Which of 13 barium-doped crystals that contain oxygen has a substitution energy of 3.08 eV within 0.20 eV? Substitution energy is calculated one candidate at a time with MACE-MPA-0 in MACE.

Below are the distances to the site's neighbours of all candidates, as calculated earlier.

| candidate | crystal structure | defect | mean distance to neighbours (Å) |
|---|---|---|---|
| Sr2HfO4 | Pbam | Ba-doped, cell of 28 atoms | 2.704 |
| SrTiO3 | cubic perovskite | Ba-doped, cell of 40 atoms | 2.834 |
| KCaCO3F | P-6m2 | Ba-doped, cell of 28 atoms | 2.811 |
| CsO2 | I4/mmm | Ba-doped, cell of 24 atoms | 2.843 |
| LaYScAlO6 | R3 | Ba-doped, cell of 40 atoms | 2.559 |
| Sr2ZrTiO6 | I4/m | Ba-doped, cell of 30 atoms | 2.910 |
| Rb3CuO2 | P2_1/c | Ba-doped, cell of 24 atoms | 2.634 |
| LiTaO3 | R3c | Ba-doped, cell of 40 atoms | 2.515 |
| LaTaO4 | Cmc2_1 | Ba-doped, cell of 24 atoms | 2.826 |
| RbNaH2O2 | Pm | Ba-doped, cell of 36 atoms | 3.091 |
| KPd2O3 | R-3m | Ba-doped, cell of 48 atoms | 2.718 |
| La4Y2O9 | P3m1 | Ba-doped, cell of 45 atoms | 2.577 |
| SrCu2O2 | I4_1/amd | Ba-doped, cell of 30 atoms | 2.807 |

For barium-doped crystals that contain oxygen, earlier results link a larger distance to the site's neighbours mostly to a lower substitution energy. The choice of candidates follows this.

1. Starting with Ba-doped Sr2ZrTiO6: substitution energy 0.31 eV.
2. Below the target, so a smaller distance to the site's neighbours is tried next. Ba-doped SrCu2O2, at 2.807 Å, gives 0.33 eV.
3. Since the result falls short, the next pick has a smaller distance to the site's neighbours: Ba-doped Sr2HfO4 at 2.704 Å, yielding 0.80 eV.
4. Since the target is undershot, the next candidate is Ba-doped La4Y2O9, whose distance to the site's neighbours is smaller at 2.577 Å, and it returns 3.08 eV.

Close enough to 3.08 eV, so this is the crystal sought.